We seek the shear strain between [001] and [100] at which HfTiCuBi3 (Pmm2) has a mean nearest-neighbour distance of 2.8840 Å. A deviation of 0.0010 Å is accepted. The mean nearest-neighbour distance is calculated with PBEsol, using VASP 6.6.1. Only the settings 0, +2.25, +4.5 and +6.75 % can be computed. Values between them are not available.

The search starts at +2.25 %, which gives 2.8778 Å.

The value is too low, but one run gives no direction. A further run at 0 % is needed. It yields 2.8841 Å.

The target of 2.8840 Å is thus met. The search required two runs.

By interpolation, the setting for exactly 2.8840 Å is about +0.04 %.